# Screening crystals of space group Pm by mean nearest-neighbour distance

The aim is to find, among 11 crystals of space group Pm, a crystal whose mean nearest-neighbour distance comes to 2.66 Å within 0.01 Å. The mean nearest-neighbour distance of one candidate at a time is calculated with PBE+D3(BJ) in GPAW. The table below gives the mean atomic mass of each candidate, which was already known before the search began.

| candidate | mean atomic mass (u) |
|---|---|
| Ti3WSe5S3 | 68.2 |
| GaAsSe2S2 | 61.1 |
| SiSnSe2S2 | 61.5 |
| TaGaAs2Br2 | 93.4 |
| HfPdTe2Se2 | 116.3 |
| Sn2SeS3 | 68.8 |
| SbAsF6 | 38.8 |
| BiSb3Te4Se2 | 124.3 |
| ZrHf3Se4S4 | 89.2 |
| ReMoS4 | 68.4 |
| HfSnTe2S2 | 102.8 |

For crystals of space group Pm, earlier results show that the mean atomic mass and the mean nearest-neighbour distance mostly rise together, with a higher mean atomic mass usually meaning a larger mean nearest-neighbour distance. This pattern guided which candidates were tried.

The search starts with Sn2SeS3, whose mean nearest-neighbour distance comes out at 2.60 Å. To bring the value up, the search turns to ZrHf3Se4S4, which has a higher mean atomic mass of 89.2 u. Its result is 2.58 Å. The result for ZrHf3Se4S4 moved away from the target, against the rule of thumb, which shows that the mean atomic mass is not all that matters. The search continues from here. Since the value lies below the target, the search moves to a higher mean atomic mass and takes TaGaAs2Br2 (93.4 u), which yields 2.59 Å. The result is too low. A crystal with a higher mean atomic mass is chosen next, namely HfSnTe2S2, with 102.8 u, and the calculation gives 2.66 Å. With 2.66 Å, HfSnTe2S2 meets the target of 2.66 Å after four runs.